The question is at which biaxial strain in the (0001) plane the mean nearest-neighbour distance of TiMoTe4 (P-3m1) reaches 2.754 Å, within 0.001 Å, and rev-vdW-DF2 calculations in VASP are used to find it. Only -3, -2, -1 and 0 % are available as settings for the runs.

At 0 %, the first result is 2.756 Å.

At this point the result is too high. We know that stretching a crystal usually moves its atoms apart, so the search moves to −1 %, and that run gives 2.751 Å. No available setting hits the target. The neighbouring settings −1 % and 0 % bracket 2.754 Å, yet both miss it by more than the tolerance, with 0 % coming closest at 2.756 Å. Interpolating linearly between them puts the target at roughly −0.4 %.